Target: a change in volume per atom of 1.787 %, within 0.100 %, for one of 11 antimony-doped crystals. Calculations are done one at a time with PET-OMAD-S in UPET. Listed here: distance to the site's neighbours for every candidate, taken from earlier calculations.

```
candidate,crystal structure,defect,mean distance to neighbours (Å)
TiTa2Si2,P4/mbm,"Sb-doped, cell of 30 atoms",2.709
Si2GeSn,P3m1,"Sb-doped, cell of 32 atoms",2.657
MoSi3C4,P3m1,"Sb-doped, cell of 32 atoms",2.061
AlGa2As3,C222,"Sb-doped, cell of 24 atoms",2.593
MgCu4Sn,F-43m,"Sb-doped, cell of 24 atoms",2.940
MoC,NiAs type,"Sb-doped, cell of 36 atoms",2.291
Ba2Nb5O9,P4/mmm,"Sb-doped, cell of 32 atoms",2.253
TiSi3C4,P3m1,"Sb-doped, cell of 32 atoms",2.077
RuSi,P2_13,"Sb-doped, cell of 32 atoms",2.792
LaIrGe3,I4mm,"Sb-doped, cell of 25 atoms",2.538
KBi2,cubic Laves,"Sb-doped, cell of 24 atoms",3.303
```

Choice of candidate uses a trend from earlier results: among antimony-doped crystals, those with a larger distance to the site's neighbours mostly have a smaller change in volume per atom. Run 1 is Sb-doped MgCu4Sn. Result: 0.491 %. To bring the value up, Sb-doped LaIrGe3 is chosen (distance to the site's neighbours 2.538 Å, smaller). Result: 1.883 %. It meets the target of 1.787 %. This is the crystal sought.